## Finding a crystal with a given band gap among crystals that contain bismuth

Among 8 crystals that contain bismuth, we look for one with a band gap of 1.33 eV ± 0.09 eV. Candidates are calculated one by one with HSE06 in VASP. All structures were taken from an earlier relaxation with PBEsol.

Known values of mean atomic mass for all candidates:

\begin{tabular}{lrr}
\hline
candidate & structure & mean atomic mass (u) \\
\hline
Na2BiPO6 & R-3 & 38 \\
Gd4BiSbO4 & P4/mmm & 102 \\
Sr2ScBiO6 & P4/mmm & 53 \\
Pt4Bi5P3 & R3 & 160 \\
NaTi2BiO6 & I-42m & 42 \\
Ge2BiSb3Te8 & Pm & 124 \\
Cs2AgBiBr6 & Fm-3m & 106 \\
ScBiO3 & P4mm & 60 \\
\hline
\end{tabular}

The choice follows a trend from earlier results for crystals that contain bismuth: where the mean atomic mass is higher, the band gap is mostly smaller.

Ge2BiSb3Te8 is calculated first and gives 0.00 eV.

Since the value falls short of the target, we pick ScBiO3, with a lower mean atomic mass of 60 u. Its result is 2.29 eV.

The last result is above the target, so Gd4BiSbO4 follows, whose mean atomic mass of 102 u is higher. It yields 0.00 eV.

The search is complete without a hit. Its guiding rule, applied to the results, places the mean atomic mass of the wanted crystal between 60 u and 102 u. All untried candidates fall outside this window. The closest value, 2.29 eV, was found for ScBiO3.